Matching a target density in Ba10Al10InBi (Pmm2) through the biaxial strain in the (001) plane

To find the biaxial strain in the (001) plane at which the density of Ba10Al10InBi (Pmm2) comes to 4.70 g/cm³ (within 0.01 g/cm³), I ran PBEsol calculations in the unnamed plane-wave code. Settings other than 0, +0.8, +1.6 and +2.4 % could not be run, so only those values are covered.

I began at 0 % and got 4.75 g/cm³. Here the physics helps: stretching a crystal usually lowers its density. With the current value too high, the search moves to +0.8 %, giving 4.70 g/cm³. Done: +0.8 % gives 4.70 g/cm³, close enough to 4.70 g/cm³, after two runs.